The lattice parameter a of W2MoSi6 (C222) as a function of the share of Si replaced by Ge

Using VASP with PBEsol, we search for the share of Si replaced by Ge at which the lattice parameter a of W2MoSi6 (C222) comes to 4.677 Å within 0.010 Å. The choice is restricted to the settings 0, 16.7, 50, 83.3 and 100 %, since runs are possible at these values only.

The first run, at 0 %, gives 4.573 Å. With the first run already at an end of the range and its value too low, there was just one direction left to go. Moving that way to 50 % gave 4.680 Å. The result falls within the tolerance, which completes the search in two runs. By interpolation between the runs, 4.677 Å itself corresponds to about 48.6 %.